Which pressure brings the minimum direct gap of Ag2O (Pn-3m) to 1.18 eV, within 0.01 eV? The answer is sought with r2SCANh in VASP 6.6.1. The geometries come from an earlier relaxation with r2SCAN. Calculations are available only at the following settings: 0, 3, 6 and 12 GPa.

The first run, at 0 GPa, gives 0.97 eV.
The opening run took the outermost setting and fell short of the target. This leaves a single direction open. Moving to 6 GPa gives 1.08 eV.
Drawing a straight line through the last two results puts the target near 11.5 GPa. At the nearest setting, 12 GPa, the result is 1.18 eV.
This meets the target: at 12 GPa the value is 1.18 eV, after three runs.